Target density among crystals that contain molybdenum

Task: find which of 10 crystals that contain molybdenum has a density of 8.505 g/cm³ within 0.300 g/cm³, calculating the density with r2SCAN in GPAW for one candidate at a time.

The mean atomic mass, already known, is listed for each candidate:

| candidate | structure | mean atomic mass (u) |
|---|---|---|
| HfMo2N3 | P6_3/mmc | 69 |
| MoN | P6_3mc | 55 |
| Zn3MoN4 | Pm | 44 |
| WMo | Ama2 | 140 |
| TaMoN2 | P6_3/mmc | 76 |
| TlMo6Te8 | R-3 | 120 |
| MoP2 | P6/mmm | 53 |
| HfMo2Si6 | C222 | 60 |
| TiMoSi | half-Heusler | 57 |
| Al3NiPtMo | Amm2 | 72 |

Guide: for crystals that contain molybdenum, earlier results show a higher density mostly where the mean atomic mass is higher.

The first run, for TiMoSi, gives 5.399 g/cm³.

Too low. Next is Al3NiPtMo, whose mean atomic mass is higher (72 u). Result: 8.590 g/cm³.

So this crystal is the one sought.